For Sc4InN5 (R-3m), a density of 5.00 g/cm³ is wanted, with a tolerance of 0.01 g/cm³. The biaxial strain in the (10-10) plane is changed from run to run, and the density is calculated each time with PBE in VASP 6.6.1. For this question, the settings at which runs can be carried out are -0.75, 0, +0.75 and +1.5 %, and no others.

At 0 %, the first run gives 5.12 g/cm³.

The result obtained so far is too high. This can be corrected by using the fact that stretching a crystal usually lowers its density. On that basis +0.75 % is chosen, giving 5.06 g/cm³.

By a linear estimate through the last two points, about +1.50 % would be needed. The run is therefore made at +1.5 %, the nearest available setting, and gives 5.00 g/cm³.

The result is close enough to the target, 5.00 g/cm³, and no further runs are needed. In total, three runs were made.